## Screening crystals of space group Pmmm for a target density

The question was which of 9 crystals of space group Pmmm had a density of 5.1 g/cm³, within 0.4 g/cm³. I calculated the density for one candidate at a time with PET-OMat-S in UPET 0.3.1.

Here is the mean atomic mass for each candidate, which was known beforehand.

<table>
<tr><th>candidate</th><th>mean atomic mass (u)</th></tr>
<tr><td>TaRuO4</td><td>57.7</td></tr>
<tr><td>Y3Sc4AlN8</td><td>36.6</td></tr>
<tr><td>ZrTa3C4</td><td>85.3</td></tr>
<tr><td>Cs2Sn2I3Br3</td><td>112.4</td></tr>
<tr><td>Al4Co2NiAg</td><td>49.0</td></tr>
<tr><td>MnFe2Ni3</td><td>57.1</td></tr>
<tr><td>Ti2AlGa</td><td>48.1</td></tr>
<tr><td>RhIrWMo</td><td>143.7</td></tr>
<tr><td>HfTa3C4</td><td>96.2</td></tr>
</table>

Earlier results for crystals of space group Pmmm showed that those with a higher mean atomic mass mostly had a higher density, so I used that to guide the choice.

I started with HfTa3C4, which gave 13.9 g/cm³. The result was above the target, so the next candidate needed a lower mean atomic mass. I chose Y3Sc4AlN8 (36.6 u), which gave 4.9 g/cm³. That was within the tolerance of the target, so this crystal was the one I was looking for.